We calculate the band gap of MoTe2 (R3m) with LDA in FLEUR MaX-R8.1 at several values of the number of layers, and stop when it reaches 0.822 eV within 0.010 eV. A relaxation with rVV10 provides the crystal structures for these calculations. At present the workflow accepts just the settings 1, 2, 3 and 4 layers.

Our first run uses 1 layer and returns 1.024 eV.

At the outermost setting the first run gives a value that is too high. The remaining candidates all lie on one side, and the next run, with 3 layers, gives 0.816 eV. This lies within the tolerance, and the search closes after two runs.